The task is to find the biaxial strain in the (0001) plane at which LaLuAl2O6 (R32) has a density of 7.366 g/cm³. A result within 0.020 g/cm³ counts. We use MACE-MPA-0 in MACE 0.3.16. Our choice is limited to -1.2, 0, +1.2 and +2.4 %. Any other setting is outside what we can compute.

Our starting point is 0 %. There the value is 7.241 g/cm³. So far the value is too low. Since stretching a crystal usually lowers its density, the search moves to −1.2 %. That run gives 7.374 g/cm³.

This is close enough to the target of 7.366 g/cm³. We stop here. An interpolation between runs puts exactly 7.366 g/cm³ at roughly −1.13 %.